# Which biaxial strain in the (100) plane gives YTaO4 (P2/c) the wanted strain normal to the plane

Aim: find the biaxial strain in the (100) plane at which YTaO4 (P2/c) has a strain normal to the plane of 2.059 %, within 0.200 %. Calculations with PBEsol in VASP. Runs can be set up at -3, -1.5, +1.5 and +3 %. Intermediate settings are not possible.

First run at +1.5 %: −1.020 %. Value too low at this point. Because a crystal that is stretched in a plane usually gets thinner across it, the correction points toward −1.5 %. Run at −1.5 %: 1.015 %. A straight line through the last two runs reaches the target at about −3.0 %. Nearest available setting −3 %: 2.012 %. The target was 2.059 %, and this result is within tolerance. Done.